Screening crystals of space group P6_3/mmc that contain oxygen for a target band gap

This entry records a search among 12 crystals of space group P6_3/mmc that contain oxygen for one with a band gap of 3.195 eV, within 0.100 eV. Candidates are calculated one after another with WC, using FLEUR. All structures used here had previously been relaxed with PBE.

Each candidate's mean atomic mass is available beforehand and is given in the table.

```
candidate  mean atomic mass (u)
NdO                          80
InBiO2                       89
GaBiO3                       65
ScGaO3                       33
AlAuO2                       64
LuGaO3                       59
GaAuO2                       75
MgO                          20
HgBiO2                      110
LaAlO3                       43
GaInO3                       47
GaAgO2                       52
```

Earlier results for crystals of space group P6_3/mmc that contain oxygen show that those with a higher mean atomic mass mostly have a smaller band gap, which guides the choice of candidate.

The first candidate is InBiO2, with a band gap of 0.000 eV. Too low, so MgO is chosen next for its lower mean atomic mass of 20 u. Its result is 3.170 eV. This is the crystal that matches 3.195 eV, so the search finishes here.